# Biaxial strain in the (10-10) plane as a means of setting the density of SrGaSiH (P3m1)

At which biaxial strain in the (10-10) plane does the density of SrGaSiH (P3m1) reach 4.41 g/cm³, within 0.02 g/cm³? This was determined by PBEsol calculations in VASP. Only the following settings can be computed: -2.4, -1.2, 0, +1.2 and +2.4 %.

Starting at 0 %, the calculation returns 4.28 g/cm³. The result up to this point is too low. Given that stretching a crystal usually lowers its density, the setting -1.2 % is taken next, and it gives 4.36 g/cm³. According to a straight line through the last two values, the target should be met at roughly -1.9 %. The run at -2.4 %, the nearest setting available, gives 4.44 g/cm³. The results for -2.4 % and -1.2 %, which are neighbours among the available settings, lie on opposite sides of 4.41 g/cm³, and neither is within the tolerance. The closest result is that of -2.4 %, namely 4.44 g/cm³. Drawing a straight line between the two results, the target is met at about -1.9 %.